Which biaxial strain in the (0001) plane gives ScNbPS2 (R3m) the required mean nearest-neighbour distance

We search for the biaxial strain in the (0001) plane that brings the mean nearest-neighbour distance of ScNbPS2 (R3m) to 2.5062 Å within 0.0006 Å, using optB88-vdW in CP2K. The available runs cover -1.5, -1, -0.5 and 0 % and no settings in between.

The first run, at 0 %, gives 2.5097 Å. The current result is too high, and stretching a crystal usually moves its atoms apart. The search therefore tries −1 % next and obtains 2.5022 Å.

A linear estimate from the last two results points to roughly −0.47 %, so the next run goes to −0.5 %, the closest available setting, and returns 2.5059 Å. The result lies within the tolerance, which ends the search after three runs.